The search covers 14 crystals of space group P3m1 that contain carbon and seeks a shear modulus of 126.41 GPa, within 5.00 GPa. Each step is one PBEsol calculation in the unnamed plane-wave code.

Earlier calculations give the volume per atom of each candidate:

```
candidate  volume per atom (Å³)
Hf2NbCN2                   11.4
TiWC                       12.3
VMoC                       11.4
ZrHfCN                     12.1
Ti2Si3C5                   11.3
HfTiAsC                    14.4
TiSi5C6                    10.7
TiNb2SiC4                  12.7
Nb2V2CN3                    9.7
AlWMoC                     12.9
TaNb2WC2                   13.4
Zr2NbCN2                   11.6
TaVC                       12.2
NbAlPC                     15.8
```

In earlier results for crystals of space group P3m1 that contain carbon, volumes per atom and shear moduli mostly move in opposite directions. A larger volume per atom thus suggests a lower shear modulus.

1. HfTiAsC is calculated first and gives 26.90 GPa.
2. Since the value is too low, the next candidate has a smaller volume per atom: Zr2NbCN2, with 11.6 Å³. Result: 175.87 GPa.
3. Too high, so next a crystal with a larger volume per atom: AlWMoC, at 12.9 Å³. It gives 119.80 GPa.
4. A linear estimate puts the target at a volume per atom of about 12.7 Å³. TiNb2SiC4, at 12.7 Å³, is the nearest remaining candidate and gives 48.90 GPa.
5. TiNb2SiC4 moved the result away from the target, against the rule of thumb. So volume per atom is not all that counts. The search continues. To raise the result, the next crystal has a smaller volume per atom: ZrHfCN, 12.1 Å³, giving 154.67 GPa.
6. A straight line through the last two results puts the target at a volume per atom of about 12.3 Å³. Of those left, TiWC (12.3 Å³) is nearest and gives 125.00 GPa.

The search is over: this is the crystal sought. Total: six runs.